# A search through crystals that contain sulfur for a specific electronic permittivity

To find which of 13 crystals that contain sulfur has an electronic permittivity of 6.57 within 0.10, I calculated the electronic permittivity for one candidate at a time with PBEsol in VASP. From earlier calculations we already know the band gap of each candidate:

| candidate | structure | band gap (eV) |
|---|---|---|
| InAsS4 | I-4 | 1.685 |
| BaSrC4S4N4 | C2 | 3.687 |
| AlGaIn2SeS3 | Pm | 1.139 |
| CsS3Cl | R3m | 1.743 |
| Mg8TeSeS6 | Pm | 1.941 |
| NaLi2Y3S6 | C2/m | 1.941 |
| KYSO | P2/m | 2.128 |
| Y2SO2 | P-3m1 | 2.892 |
| Mg3Te2S | I-4m2 | 2.018 |
| MgS | NiAs type | 3.350 |
| GaPSe2S2 | C2 | 1.512 |
| NaLuS2 | R-3m | 2.082 |
| Mg2CdS3 | I-4m2 | 2.362 |

A rule of thumb from earlier work on crystals that contain sulfur: where the band gap is larger, the electronic permittivity is mostly lower. This guides the choice here.

The first candidate is Mg8TeSeS6, and its electronic permittivity comes out at 4.46. Too low. A smaller band gap should help, so AlGaIn2SeS3 is next, with a band gap of 1.139 eV, and it gives 10.32. The linear estimate through the last two runs is a band gap near 1.652 eV. The best match left is InAsS4, with 1.685 eV, giving 6.30. To bring the value up, the next candidate needs a smaller band gap. That is GaPSe2S2, with 1.512 eV, which gives 6.87. Here is where things stand after four runs: no match. The rule we searched by, together with what the runs gave, puts the band gap of the wanted crystal somewhere from 1.512 eV to 1.685 eV. None of the remaining untried candidates sits in that range. Of everything computed, InAsS4 came nearest, with 6.30.